The task is to find the strain along [001] under uniaxial stress at which MgGeO3 (Pnma) has a mean nearest-neighbour distance of 1.9260 Å. A deviation of 0.0010 Å is allowed. Each run is a calculation with rigid-ion Morse, done in LAMMPS. The runs can be done at -3, -1.5, 0, +1.5 and +3 %. No other settings are possible.

Start with 0 %. The calculation returns 1.9214 Å. The value so far is too low. We know that stretching a crystal usually moves its atoms apart. So the next setting is +3 %, on the side this points to. It gives 1.9309 Å. A straight line through the last two runs reaches the target at about +1.5 %. The nearest setting available is +1.5 %. It gives 1.9266 Å. The result lies within the tolerance. We are done after three runs.